Here we search for the pressure that gives W5MoN6 (P-6m2) a density of 15.16 g/cm³, within 0.04 g/cm³. Each run is a calculation with PBE in GPAW. One practical point before we go on: calculations can be done only at 0, 5, 10 and 20 GPa.

For a start, we try 0 GPa, which gives 14.77 g/cm³. The current result is too low. We can use what we know, namely that pressure raises the density, to pick 5 GPa as the next setting. It gives 14.96 g/cm³.

A straight line through the last two runs reaches the target at about 10.3 GPa. The nearest setting available is 10 GPa, and it gives 15.15 g/cm³. Good, that lies within the tolerance of the target value. The search ends here.